Target: a volume per atom of 12.449 Å³ for Si2SnC3 (P3m1), within 0.060 Å³. Variable: share of Si replaced by Ge. Method: SevenNet-0 in SevenNet. Runs are available only at 0, 16.7, 50, 83.3 and 100 %.

Run 1 at 50 % yields 13.072 Å³. The result exceeds the target, but one point does not fix the direction. Second run at 100 %: 13.681 Å³. Moving the other way, to 0 %, gives 12.484 Å³. This meets the target of 12.449 Å³ within tolerance, so no further runs are needed.